Search over 11 crystals that contain calcium. Target mean nearest-neighbour distance: 2.829 Å within 0.040 Å. Each candidate is a separate PET-OMAD-S calculation in UPET. Known mean atomic mass of each candidate:

```
candidate    structure  mean atomic mass (u)
CaGe              Cmcm                    56
CaZrBi2           R-3m                   137
CaAl2C2          P-3m1                    24
SrCa3Se4         Pm-3m                    65
Ca2CdH6         I4/mmm                    22
Ca2Mg3Si          R-3m                    30
KCaNbWO6         F-43m                    45
BaCaZrSnO6       F-43m                    48
Ca2MgCd3Sb4         Cm                    93
Ca2PBr            R-3m                    48
Ca4Ag2PbBi        R-3m                    99
```

For crystals that contain calcium, earlier results link mean atomic mass and mean nearest-neighbour distance. A higher mean atomic mass mostly means a larger mean nearest-neighbour distance. The next candidate is chosen on that basis. First: SrCa3Se4. Result: 2.980 Å. The result is above the target. BaCaZrSnO6 has a lower mean atomic mass (48 u) and is tried next. It gives 2.218 Å. By a straight line through the last two points, the target lies at a mean atomic mass of about 62 u. The next pick is CaGe (56 u), which gives 2.824 Å. With 2.824 Å, CaGe meets the target. Three runs were needed.